# Selection of crystals that contain bromine by longitudinal speed of sound

The search seeks, among 10 crystals that contain bromine, one with a longitudinal speed of sound of 2.62 km/s to within 0.08 km/s, calculating each candidate in turn with MACE-MPA-0 in MACE. Earlier calculations give the following mean nearest-neighbour distances for the candidates.

```
candidate     structure  mean nearest-neighbour distance (Å)
RbScPBr             R3m                               2.8896
Cs3RbPb4Br12         Pm                               3.1494
CsRb5Br2O2       I4/mmm                               3.0230
Rb2TeBr6          Fm-3m                               3.0018
CsIBr2             R-3m                               2.9977
Cs2BrCl          P4/mmm                               3.6965
KMgHBr2            Pmmm                               2.5623
Ta4CBr             P4mm                               2.4726
Mg2SnPBr3        P4/mmm                               2.8251
Cs2IBr           P4/mmm                               3.8881
```

In earlier results for crystals that contain bromine, those with a larger mean nearest-neighbour distance mostly showed a lower longitudinal speed of sound. Candidates are chosen with this in mind. For Mg2SnPBr3, the first candidate, the longitudinal speed of sound comes out as 3.91 km/s. The value is too high. Cs3RbPb4Br12 is calculated next, because its mean nearest-neighbour distance of 3.1494 Å is larger. The result is 1.99 km/s. The last two results, joined by a straight line, point to a mean nearest-neighbour distance near 3.0430 Å. Among those left, CsRb5Br2O2 at 3.0230 Å is closest, and it gives 3.08 km/s. The results so far and the search rule place the sought crystal at a mean nearest-neighbour distance between 3.0230 Å and 3.1494 Å, but none of the remaining candidates falls in this range. The closest result, 3.08 km/s, was obtained for CsRb5Br2O2.